To find which of 16 crystals that contain selenium had a maximum zone-centre phonon frequency without LO shift of 225.9 cm⁻¹ (tolerance 7.0 cm⁻¹), I calculated the maximum zone-centre phonon frequency without LO shift candidate by candidate using VASP with PBE+D3(BJ). I started from the volume per atom values that earlier calculations had produced for the candidates:

\begin{tabular}{lr}
\hline
candidate & volume per atom (Å³) \\
\hline
PtTeSe (P3m1) & 21.776 \\
In2SeS (P-6m2) & 27.914 \\
Hf3SeS5 (R3) & 22.025 \\
NbBiSe4 (P-6m2) & 24.034 \\
ZrSeS (P-6m2) & 22.903 \\
In2SeS (P2\_1/m) & 24.590 \\
In4Te2SeS (P3m1) & 31.568 \\
Ga2TeSe (P6\_3mc) & 27.250 \\
GeSeS (P-3m1) & 20.808 \\
Bi2TeSeS (R3m) & 28.959 \\
In2Se2S (P-3m1) & 24.629 \\
WMoSeS3 (Cm) & 17.940 \\
ZrSnSe4 (P2/m) & 25.173 \\
In8TeSe4S3 (P3m1) & 28.958 \\
NbTeSe (P-3m1) & 23.406 \\
Ge2SeS3 (P3m1) & 19.884 \\
\hline
\end{tabular}

In earlier results for crystals that contain selenium, the maximum zone-centre phonon frequency without LO shift was mostly lower when the volume per atom was larger, which I used to pick the next candidate. I started with In2SeS (P2_1/m), which gave 283.8 cm⁻¹. Since the value was too high, I went for In2SeS (P-6m2), with a larger volume per atom of 27.914 Å³. It came out at 273.1 cm⁻¹. The result was above the target, so the next candidate needed a larger volume per atom. I chose In4Te2SeS (31.568 Å³), which gave 229.3 cm⁻¹. Since that was close enough to 225.9 cm⁻¹, this crystal was the one sought.